We look for the biaxial strain in the (0001) plane that brings the in-plane stress of Al3Ga5Se8 (P3m1) to 1.1 GPa (tolerance 0.2 GPa), calculating with r2SCAN+D3(BJ) in GPAW. Only the settings -2, -1, +1 and +2 % are available for runs.

The search begins at −2 %, with a result of −2.7 GPa. More stretching needs more tensile stress. With the value so far too low, the search continues at −1 %, which yields −1.3 GPa. A straight line through the last two runs reaches the target at about +0.7 %. The nearest available setting is +1 %, which gives 1.2 GPa. The result lies within the tolerance, and the search ends after three runs.